For Sc2TiSiO7 (Cm), we vary the biaxial strain in the (001) plane and calculate the volume per atom with PET-MAD-S 1.6 in UPET 0.3.1 until it meets 11.85 Å³, within 0.02 Å³. The search is limited to the settings -3.6, -2.4, -1.2 and 0 %.

The search begins at −1.2 %, with a result of 12.14 Å³. The value so far is too high. Since stretching a crystal usually gives it more volume, the search moves to −3.6 %, which gives 11.84 Å³. With the result inside the tolerance around the target of 11.85 Å³, the search finishes after two runs.